### Selecting one of the crystals that contain zinc by its band gap

The question here is which of 13 crystals that contain zinc has a band gap of 2.946 eV, to within 0.100 eV. I calculated the band gap of the candidates one after another with PBE, using SIESTA. Table 1 lists the mean nearest-neighbour distance of each candidate, taken from earlier calculations.

| candidate | mean nearest-neighbour distance (Å) |
|---|---|
| Zn3Mo (Cu3Au type) | 2.7150 |
| ZnAlGaO4 (Imma) | 1.9605 |
| ZnCdSe2 (Pmc2_1) | 2.5272 |
| Mg3ZnO4 (Pmmm) | 2.1374 |
| ZnIn2Se4 (I-42m) | 2.5668 |
| Zn4AuPd2Pt (Pmmm) | 2.6930 |
| Ta2ZnO6 (C2) | 1.8957 |
| Na3LiZn2S4 (Imm2) | 2.5196 |
| ZnAg2SiS4 (I-42m) | 2.3072 |
| LaZnSbSe (P4/nmm) | 2.8808 |
| Zn4CdSe5 (I-4m2) | 2.4979 |
| Na6ZnTl2 (C2/m) | 3.0631 |
| Zn2AuPtGe2 (R3m) | 2.6005 |

Among crystals that contain zinc, a larger mean nearest-neighbour distance has in earlier calculations mostly gone together with a smaller band gap, and I relied on this to choose the next candidate.

My first calculation was for Mg3ZnO4, giving 2.793 eV. With the result too low, I selected ZnAlGaO4, which has a smaller mean nearest-neighbour distance of 1.9605 Å. It yielded 3.002 eV. The crystal thus meets the criterion, and the search was complete after two runs.